Searching over the biaxial strain in the (110) plane for a wanted phonon-limited hole mobility at 300 K in the strained plane in GaN (zinc blende)

We look for the biaxial strain in the (110) plane that brings the phonon-limited hole mobility at 300 K in the strained plane of GaN (zinc blende) to 211.28 cm²/(V s) (tolerance 6.00 cm²/(V s)), calculating with r2SCAN in VASP. The mobility also draws on other calculations: HSE06 bands from VASP, and GGA electron–phonon couplings from Quantum ESPRESSO. Calculations can be done at -3, -2, -1 and 0 % and at no other setting.

The search begins at 0 %, with a result of 93.95 cm²/(V s).

We started at the end of the range, and the result came out too low. That leaves settings on one side only. Next is -2 %, which gives 175.87 cm²/(V s).

The linear estimate from the last two runs is about -2.9 %. The closest available setting is -3 %, and it gives 207.49 cm²/(V s).

This meets the target, and we stop.